This search asks which of 10 crystals that contain arsenic has an effective hole mass of 0.320 mₑ to within 0.009 mₑ. Candidates are calculated one by one with r2SCAN, using VASP.

Here are the band gaps of the candidates, from calculations done before.

```
candidate	band gap (eV)
AlGa3InAs4P (Cm)	1.0
ZnSiSbAs (C2)	0.7
ZnCdSn2As2P2 (P1)	0.5
GaB2As3 (Imm2)	0.8
MgIn2SnAs4 (Aem2)	0.3
Sc2AlGaAs4 (Amm2)	0.9
AlGaIn2Sb2As2 (P-4m2)	0.4
B3AsP2 (Cmc2_1)	1.3
AlGa2SbAs2 (I-4m2)	0.7
Zn2Ge2SbAsP2 (P1)	0.8
```

The choice is guided by a trend seen in earlier results for crystals that contain arsenic: a larger band gap mostly means a larger effective hole mass.

We start with MgIn2SnAs4, which gives 0.096 mₑ. Since the value is too low, we move to ZnCdSn2As2P2, which has a larger band gap (0.5 eV). The result is 0.111 mₑ. We need a higher value, so we choose GaB2As3 with its larger band gap of 0.8 eV. It gives 0.205 mₑ. Linear estimation from the last two results points to a band gap of about 1.2 eV. Next is B3AsP2, closest at 1.3 eV, giving 0.320 mₑ. This crystal is the one we were looking for.